For WTeO6 (P4/mmm), we search for the pressure that yields a mean nearest-neighbour distance of 1.856 Å within 0.002 Å, running PBEsol calculations in the unnamed code. We restrict the runs to 0, 5, 10 and 15 GPa, and no intermediate settings are computed.

A first run at 0 GPa returns 1.893 Å. The current result is too high, and pressure usually brings the atoms closer together. The next run therefore uses 5 GPa and yields 1.879 Å. From the last two runs, a linear estimate gives about 13.2 GPa. The nearest setting we can use is 15 GPa, which yields 1.855 Å. This is within the tolerance of the target value, so the search ends.

The runs discussed above appear in order in the following table.

```
pressure (GPa)  mean nearest-neighbour distance (Å)
0                                             1.893
5                                             1.879
15                                            1.855
```